Here 11 elemental crystals are searched for a bulk modulus of 60 GPa, within 10 GPa. r2SCAN runs in the unnamed code take them one after another. The volume per atom of every candidate is known from earlier calculations and listed below.

| candidate | structure | volume per atom (Å³) |
|---|---|---|
| Yb | P6_3/mmc | 35.36 |
| Ir | P6_3/mmc | 14.23 |
| Re | R-3m | 14.85 |
| Co | Fd-3m | 11.30 |
| Ca | bcc | 43.29 |
| As | Pm-3m | 19.80 |
| Te | C2/m | 32.70 |
| Ge | I4_1/amd | 18.66 |
| Tl | bcc | 29.98 |
| C | R-3m | 9.19 |
| Si | P6_3/mmc | 20.16 |

For elemental crystals, a larger volume per atom has mostly come with a lower bulk modulus in earlier results, and the choice uses this.

Co comes first, with a bulk modulus of 207 GPa.

Above target, so Si is chosen for its larger volume per atom of 20.16 Å³. It yields 97 GPa.

To bring the value down, the next candidate has a larger volume per atom: Tl (29.98 Å³). It returns 32 GPa.

The search ends without a match. Judging by the results so far and the rule behind the search, the wanted crystal should have a volume per atom between 20.16 Å³ and 29.98 Å³. None of the untried candidates falls in that range. The closest result was that of Tl, at 32 GPa.